### How the biaxial strain in the (001) plane can be chosen to give Hf2Sn2SeS7 (P1) a set density

The question for Hf2Sn2SeS7 (P1) is this: at which biaxial strain in the (001) plane does its density come to 5.905 g/cm³, within 0.008 g/cm³? Calculations with PET-MAD-S 1.6 in UPET 0.3.1 will tell us. In answering this, we are restricted to the settings at which a run can be made, namely 0, +0.5, +1 and +1.5 %.

We begin at 0 %, where the calculation yields 5.957 g/cm³.

To correct a value that is too high, we use the fact that stretching a crystal usually lowers its density. It points to +0.5 % as the next setting, for which we find 5.921 g/cm³.

Going on in the same direction, to +1 %, because the last step did not go far enough, we obtain 5.883 g/cm³.

The search ends without a setting that hits the target. The results for the neighbouring settings +0.5 % and +1 % bracket 5.905 g/cm³, but neither lies within the tolerance. Interpolating linearly between them, the target would be reached at about +0.71 %, while the closest actual result is that of +0.5 %, 5.921 g/cm³.